Calculations with PET-MAD-S 1.6 in UPET are used to find the shear strain between [001] and [010] that gives MoAs2 (C2/m) a mean nearest-neighbour distance of 2.5367 Å, with a tolerance of 0.0006 Å. Runs are available at 0, +1.8, +3.6 and +5.4 % and at no intermediate or further settings.

The run at +1.8 % is the first and gives 2.5464 Å. The result is too high. A second run at +5.4 % is needed to see the direction of the change and gives 2.5364 Å. This is within the tolerance, so the search ends after two runs. By interpolation between the runs, the value 2.5367 Å corresponds to about +5.29 %.